We search 11 films that contain iodine for an ionisation energy of 5.594 eV, with a tolerance of 0.070 eV. Candidates are calculated one by one using r2SCAN in GPAW. These calculations start from structures relaxed with PBEsol. For each candidate the band gap is already known from previous calculations, as shown below.

<table>
<tr><th>candidate</th><th>crystal structure</th><th>film</th><th>band gap (eV)</th></tr>
<tr><td>In2Tl3I5(110)</td><td>–</td><td>15 Å, In at the surface</td><td>1.2</td></tr>
<tr><td>Sr2MgH5I(10-10)</td><td>–</td><td>9 Å, I at the surface</td><td>2.6</td></tr>
<tr><td>CsI(001)</td><td>rock salt</td><td>3.8 Å</td><td>4.6</td></tr>
<tr><td>InTlI2(010)</td><td>–</td><td>12 Å, Tl at the surface</td><td>1.5</td></tr>
<tr><td>TlI(110)</td><td>–</td><td>15 Å, Tl at the surface</td><td>1.8</td></tr>
<tr><td>NaInI2(010)</td><td>–</td><td>12 Å, Na at the surface</td><td>1.6</td></tr>
<tr><td>InI(010)</td><td>–</td><td>12 Å, In at the surface</td><td>1.5</td></tr>
<tr><td>KInI2(010)</td><td>–</td><td>12 Å, K at the surface</td><td>1.6</td></tr>
<tr><td>BaI2(001)</td><td>Pnma</td><td>15.9 Å</td><td>4.2</td></tr>
<tr><td>NaI(110)</td><td>rock salt</td><td>11.3 Å</td><td>3.9</td></tr>
<tr><td>Sn2IF3(110)</td><td>Cmcm</td><td>8.1 Å</td><td>3.1</td></tr>
</table>

For films that contain iodine, earlier results link a larger band gap to a higher ionisation energy in most cases. The choice of candidates follows this rule. First we calculate In2Tl3I5(110): the ionisation energy is 5.192 eV. We need a higher value and therefore a larger band gap. The next candidate, TlI(110) (1.8 eV), yields 5.565 eV. This crystal meets the target of 5.594 eV, and the search stops here.